At which biaxial strain in the (0001) plane does the mean nearest-neighbour distance of Ga7As6P (R3m) come to 2.420 Å, within 0.003 Å? Calculations with PBE in VASP 6.6.1 answer this. Runs are available only at the following settings: -3.6, -2.4, -1.2 and 0 %.

The search starts at 0 %, which gives 2.464 Å.

So far the result is too high. It is known that stretching a crystal usually moves its atoms apart, which points the search toward -2.4 %. That run gives 2.430 Å.

A straight line through the last two runs reaches the target at about -3.1 %. The nearest available setting is -3.6 %, which gives 2.414 Å.

Between -3.6 % and -2.4 % there is no available setting, and neither of them comes within the tolerance of the target. The target, 2.420 Å, still lies between their two results. The closer of the pair is -3.6 %, at 2.414 Å, and a straight-line estimate places the target at about -3.2 %.